Searching films that contain sulfur for a wanted minimum direct gap

Here we search among crystals. There are 11 films that contain sulfur to choose from. We want a minimum direct gap of 1.04 eV (within 0.06 eV). Each calculation uses the unnamed code with PBEsol and covers one candidate.

The table below lists the mean nearest-neighbour distance for each candidate. These values come from earlier calculations.

| candidate | crystal structure | film | mean nearest-neighbour distance (Å) |
|---|---|---|---|
| CsAg3S2(100) | C2/m | 7.3 Å | 2.5832 |
| PbS(001) | rock salt | 11.8 Å | 2.7270 |
| MgCdSeS(11-20) | P3m1 | 6.3 Å | 2.4530 |
| CdSbS2Br(010) | C2/m | 3.9 Å | 2.5139 |
| Pb2SeS(10-10) | R-3m | 3.7 Å | 2.6954 |
| BaSrZn2S2O2(010) | Amm2 | 5.8 Å | 2.1796 |
| BaTiS4(110) | C2/c | 12.7 Å | 2.3054 |
| Zn2SeS(010) | Cm | 3.9 Å | 2.2746 |
| Zn5Se2S3(100) | C2 | 13.0 Å | 2.2886 |
| CdS(110) | zinc blende | 10.3 Å | 2.4787 |
| Zr2SO3(100) | – | 10 Å, S at the surface | 2.1084 |

Among films that contain sulfur, a larger mean nearest-neighbour distance mostly goes with a smaller minimum direct gap. This guides our choice. We start with Pb2SeS(10-10). The result is 0.92 eV. To bring the value up, the next candidate has a smaller mean nearest-neighbour distance: CdSbS2Br(010) (2.5139 Å). The result is 2.43 eV. Above the target, so the next candidate should have a larger mean nearest-neighbour distance. CsAg3S2(100), at 2.5832 Å, gives 0.97 eV. After three runs, the search stops here. The results so far and the search rule point to a mean nearest-neighbour distance between 2.5139 Å and 2.5832 Å. None of the untried candidates has a value in that range. The closest result was that of CsAg3S2(100), at 0.97 eV.